Aim: among 11 crystals that contain phosphorus, find one with a refractive index of 2.05, within 0.06. Candidates are calculated one by one with PBEsol in VASP. Earlier calculations give the band gap of each candidate:

```
candidate  structure  band gap (eV)
Ca3P2          P-3m1          0.880
CsPH2O4         P2_1          5.307
BPSO3             P1          4.753
Ca3AsPO8         R3m          4.368
LiPF4          P-43m          3.281
AlGa2InP4      P-4m2          1.335
YPO4        I4_1/amd          5.958
Zn2GaPN4         I-4          2.452
YAlAsP           R3m          1.345
B12AsP           R3m          2.495
Na3PS4       P-42_1c          2.136
```

Earlier results for crystals that contain phosphorus show that a larger band gap mostly goes with a lower refractive index, which guides the choice.

1. First up is AlGa2InP4, at 3.20.
2. This is too high. The next candidate should have a larger band gap. BPSO3, at 4.753 eV, gives 1.85.
3. Linear estimate: a band gap of about 4.247 eV. Nearest remaining candidate Ca3AsPO8 (4.368 eV), result 1.85.
4. To go up, the next choice is LiPF4, whose band gap of 3.281 eV is smaller. It gives 1.58.
5. Against the rule of thumb, LiPF4 lands further from the target. The band gap alone does not decide the result, and the search continues. To go up, the next choice is Na3PS4, whose band gap of 2.136 eV is smaller. It gives 2.08.

This crystal fits the target, so the search stops here.